In this example, the question is at which biaxial strain in the (110) plane the Young's modulus of SiO2 (rutile) reaches 466 GPa, within 3 GPa. To answer it, we run calculations with PBEsol in Quantum ESPRESSO 7.5. Keep in mind that runs can only be done at the following settings: 0, +1, +2 and +3 %.

As a first run, we take 0 %. This gives 508 GPa. The first run already used a setting at the end of the range, and its value came out too high. That leaves only the settings on one side of it, so the next run uses +2 %. It gives 465 GPa. That is within the tolerance of the target, so the search is finished.